This memo records a search among 10 crystals of space group R3m for a minimum direct gap of 0.491 eV within 0.030 eV, calculating one candidate at a time with MS2 in VASP 6.6.1. The crystal structures were relaxed beforehand with a different method, PBE+D3(BJ).

The table below gives the mean atomic mass of every candidate, which is known beforehand.

| candidate | mean atomic mass (u) |
|---|---|
| InTe | 121.21 |
| SbAsTeSe2 | 96.44 |
| BiSbTeSe2 | 123.26 |
| GaInSe2 | 85.62 |
| As2Te2Se | 96.80 |
| InS | 73.44 |
| ZnPbSe2 | 107.63 |
| WS2 | 82.65 |
| LuAgPF | 83.20 |
| ScSbTeSe2 | 90.45 |

The choice of candidate follows a trend seen in earlier results for crystals of space group R3m. There, a higher mean atomic mass mostly comes with a smaller minimum direct gap.

Candidate 1: BiSbTeSe2. Result: 0.436 eV.

Since the value falls short of the target, InTe is chosen next for its lower mean atomic mass of 121.21 u. Result: 0.473 eV.

This crystal is the one sought. The search is complete.